Here I looked for the biaxial strain in the (001) plane that gives GaInP2 (P-4m2) a density of 4.49 g/cm³, allowing a deviation of 0.01 g/cm³. All runs used LDA in SIESTA. Keep in mind that we can only run the calculations at -2, -1, 0, +1 and +2 %, so the answer has to be one of those settings.

A first run at 0 % gives 4.58 g/cm³. The current result is too high, and stretching a crystal usually lowers its density. Putting those two together, the next setting to try was +1 %. It gave 4.53 g/cm³.

The last two points, joined by a straight line, hit the target at about +1.8 %. The nearest setting to that is +2 %, which comes out at 4.49 g/cm³. Since this is within the tolerance, the search is finished, with three runs in total.